## Searching crystals that contain indium for a target minimum direct gap

Goal of this workflow: among 14 crystals that contain indium, find one whose minimum direct gap is within 0.20 eV of 5.20 eV. The candidates are calculated one at a time in VASP at the evGW0@r2SCAN level. We started from structures that had been relaxed with HSE06. To guide the choice, here is the known mean atomic mass of each candidate.

```
candidate         mean atomic mass (u)
InAlSb2 (P3m1)                   96.33
Sc2InN3 (C2/c)                   41.13
CuInS2 (I-42d)                   60.62
ScInB2O6 (R-3)                   27.74
Al4InSb4P (I-4)                  74.08
La2ScInO6 (C2/m)                 53.36
InAlN2 (P3m1)                    42.45
Ga3In2As5 (Imm2)                 81.34
AlInAs2 (P3m1)                   72.91
AgInTe2 (I-42d)                 119.47
In2Ag2TeSe3 (C2)                101.24
Ga4InSb4P (I-4)                  91.17
InB4Sb4P (I-4)                   67.61
InAgSe2 (I-42d)                  95.16
```

In earlier results for crystals that contain indium, the minimum direct gap was mostly smaller where the mean atomic mass was higher. We use that to pick the next candidate.

We start with AlInAs2, which gives 1.55 eV. The result is below the target. Next is Sc2InN3, whose mean atomic mass is lower at 41.13 u, and it comes out at 2.65 eV. That is too low, so we move to a crystal with a lower mean atomic mass: ScInB2O6, at 27.74 u. It gives 7.04 eV. Summary of the search: the results so far, together with the rule that steered it, place the wanted mean atomic mass between 27.74 u and 41.13 u. None of the candidates left untried falls within those bounds, so the search ends with no match. The closest value came from ScInB2O6, at 7.04 eV.